The biaxial strain in the (0001) plane required for HfSnO4 (P-3m1) to have a band gap of 2.579 eV, within a tolerance of 0.030 eV, is found through a series of PBE+D3(BJ) calculations in VASP 6.6.1. Calculations are available only at the settings -2, -1, 0, +1 and +2 %.

The opening run is made at 0 % and gives 2.235 eV. To learn which way to move from a value below the target, a second calculation is carried out at +2 %. It gives 1.881 eV. By a linear estimate through the last two points, the target lies at about -1.9 %. The next run therefore uses -2 % and gives 2.581 eV. The result therefore matches the target of 2.579 eV within the tolerance, and no further runs are needed.